**Adjusting strain along [010] under uniaxial stress to reach a chosen band gap in Si5Ge6Sn (C2)**

The question was at which strain along [010] under uniaxial stress the band gap of Si5Ge6Sn (C2) came to 0.36 eV, within 0.01 eV. This was answered by PBEsol calculations in GPAW. Only the settings 0, +1, +2 and +3 % were available for runs.

The first run, at +2 %, gave 0.30 eV.

Since the value was too low and one run gave no direction, the next run was placed at +1 %. Result: 0.36 eV. The result lay within the tolerance, so the search stopped there.